At which pressure does the change in volume per atom of MgPbS2 (R3m) reach -4.82 %, within 0.50 %? I answer this with SevenNet-0 calculations in SevenNet 0.13.0. I can run calculations only at the following settings: 2, 4, 6 and 8 GPa.

Run one, at 8 GPa: -14.44 %. My first run used the setting at one end of the range, and its result came out too low. That leaves only settings on one side, so I ran 4 GPa next, which gives -8.60 %.

The linear estimate from the last two runs is about 1.4 GPa. I run the closest setting, 2 GPa, and get -4.57 %. It matches the target of -4.82 % within the tolerance. Search complete.